The band gap of Al5GaP6 (Cm) is to be brought to 2.172 eV, within 0.010 eV, by varying the strain along [010] under uniaxial stress. Each run is an HSE06@PBE calculation in GPAW. All calculations use structures relaxed earlier with PBEsol. The accessible settings are limited to -2.4, -1.6, -0.8 and 0 %.

Starting at 0 %, the result is 2.298 eV. The value from the first run, taken at an end of the range, is too high. This leaves the settings on one side only, and -0.8 % comes next, giving 2.246 eV. By a straight line through the last two points, the target lies at about -1.94 %. -1.6 % is nearest and gives 2.171 eV. This matches the target of 2.172 eV within the tolerance, so the search ends after three runs.